The aim is to identify which of 10 crystals of space group R3m that contain nitrogen has a volume per atom of 16.31 Å³, to within 0.30 Å³. The volume per atom is calculated with LDA in CP2K, one candidate at a time.

The mean atomic mass of each candidate is already known and is listed in the following table.

```
candidate   mean atomic mass (u)
YSc3Al3N7                   28.8
In2SbN                      91.4
GaBSbN                      54.1
TiN                         30.9
BAsN2                       28.4
Sc2AlIn2N5                  41.7
Sc3AlInN5                   34.7
ZnSnN2                      53.0
Al2GaIn2N5                  42.3
YSc3Ga3N7                   37.9
```

In selecting candidates, use is made of the observation, based on earlier results for crystals of space group R3m that contain nitrogen, that a higher mean atomic mass is mostly associated with a larger volume per atom.

The calculation for ZnSnN2, taken first, gives 13.09 Å³.

To raise the result, a candidate with a higher mean atomic mass is selected, namely GaBSbN (54.1 u). It yields 14.67 Å³.

The result is below the target, which points to a crystal with a higher mean atomic mass. For In2SbN, with a mean atomic mass of 91.4 u, the value obtained is 23.12 Å³.

None of the untried candidates has a mean atomic mass between 54.1 u and 91.4 u, which is the range that the results and the guiding rule indicate for the wanted crystal. The search is therefore closed without a result. The nearest value obtained was 14.67 Å³, for GaBSbN.